Screening films that contain oxygen by their electron affinity

In this example we search among 9 films that contain oxygen. The goal is an electron affinity of 3.947 eV, within 0.200 eV. We run LDA calculations in VASP, one candidate after another. The crystal structures were relaxed before these calculations. This was done with another method, PBEsol.

We already know the band gap for every candidate from earlier calculations. Here they are.

| candidate | crystal structure | film | band gap (eV) |
|---|---|---|---|
| Sc2O3(0001) | R-3c | 7.1 Å | 4.72 |
| AlPO4(001) | P2_1 | 13.4 Å | 4.54 |
| TeO2(101) | P4_12_12 | 8.1 Å | 2.30 |
| TaInO4(001) | P2/c | 10.3 Å | 2.68 |
| LiNbO3(0001) | R-3 | 4.7 Å | 4.04 |
| ScAl2InO6(010) | P2_1/c | 7.7 Å | 2.33 |
| GeSnO4(010) | Cmmm | 13.1 Å | 0.95 |
| SnO2(100) | P4_2/mnm | 9.5 Å | 1.55 |
| Mg3ZnO4(110) | P4/mmm | 10.6 Å | 2.45 |

For films that contain oxygen, a larger band gap mostly goes with a smaller electron affinity. Earlier results show this. It helps us pick the next candidate.

1. Our first choice is SnO2(100). For it we obtain 6.822 eV.
2. The result is above what we want. We turn to LiNbO3(0001), which has a larger band gap of 4.04 eV. Its calculation gives 2.920 eV.
3. The result is below what we want. We turn to Mg3ZnO4(110), which has a smaller band gap of 2.45 eV. Its calculation gives 2.671 eV.
4. Here the rule of thumb fails. Mg3ZnO4(110) moved us away from the target. The band gap does not explain everything. We continue. Since the value is below the target, TeO2(101) is chosen for its smaller band gap of 2.30 eV. Its result is 4.014 eV.

This crystal is the one we wanted. The search ends after four runs.